The question is at which share of Ge replaced by Zr the mean nearest-neighbour distance of Si3Ge3N8 (Pm) reaches 1.7865 Å, within 0.0030 Å. I answer it with PBEsol calculations in GPAW. My calculations are restricted to the settings 0, 33.3, 66.7 and 100 %, so I cannot evaluate any value in between.

My first calculation is at 0 %, with a result of 1.7690 Å.
The first run, at the extreme end of the available settings, gave a result that was too low, so only the settings on one side of it remain. I continue with 66.7 %, which gives 1.8034 Å.
A straight line through the last two runs reaches the target at about 34 %. The nearest available setting is 33.3 %, which gives 1.7848 Å.
With this the target is met, and I close the search after three runs.